### Search among crystals that contain oxygen for a specified Fermi velocity

A crystal with a Fermi velocity of 1.70 ×10⁵ m/s, within a tolerance of 0.10 ×10⁵ m/s, is sought among 8 crystals that contain oxygen. Calculations are performed one crystal at a time, with optB86b-vdW in VASP 6.6.1. The candidates and their previously known mean atomic masses are as follows.

| candidate | mean atomic mass (u) |
|---|---|
| CoO (rock salt) | 37 |
| CoPtSeO (R3m) | 87 |
| CdO (rock salt) | 64 |
| ZnPtSeO (R3m) | 89 |
| TcO2 (fluorite) | 43 |
| CdCuO2 (R3m) | 52 |
| CoPtO2 (R-3m) | 72 |
| CuPtSeO (R3m) | 88 |

The choice of candidates is guided by earlier results for crystals that contain oxygen, in which a higher mean atomic mass mostly goes with a higher Fermi velocity. The search begins with CoO, giving 1.30 ×10⁵ m/s. As the last result is too low, TcO2, with a higher mean atomic mass (43 u), was calculated next and gave 1.72 ×10⁵ m/s. This crystal reproduces 1.70 ×10⁵ m/s within the tolerance and is therefore the one that was looked for.